The goal is to find, among 14 crystals of space group P-3m1, one with an elastic constant C13 of 212.11 GPa to within 7.00 GPa. We compute the elastic constant C13 candidate by candidate, using PET-MAD-S 1.6 in UPET. Here is the volume per atom for every candidate, taken from earlier calculations:

| candidate | volume per atom (Å³) |
|---|---|
| YAl2N3 | 10.321 |
| Hf2TaC3 | 11.975 |
| Cd3P2 | 21.436 |
| CdAg2Au | 18.152 |
| SnP | 25.495 |
| Ge3Se2S | 21.575 |
| Ti3WN4 | 9.865 |
| Al2GaInSe6 | 24.389 |
| WMo2S9 | 25.353 |
| Zr3Mo3C2N4 | 11.694 |
| ZnPtSn2 | 21.160 |
| ZrW2C3 | 11.135 |
| SrMg2Bi2 | 32.421 |
| Zr3HfMo2N6 | 11.633 |

Because earlier results for crystals of space group P-3m1 show a larger volume per atom mostly paired with a lower elastic constant C13, the volume per atom guides which candidate to try. First up is YAl2N3, at 63.40 GPa. Below the target. Next is Ti3WN4, whose volume per atom is smaller at 9.865 Å³, giving 215.44 GPa. Here we have it: this crystal is the one we wanted.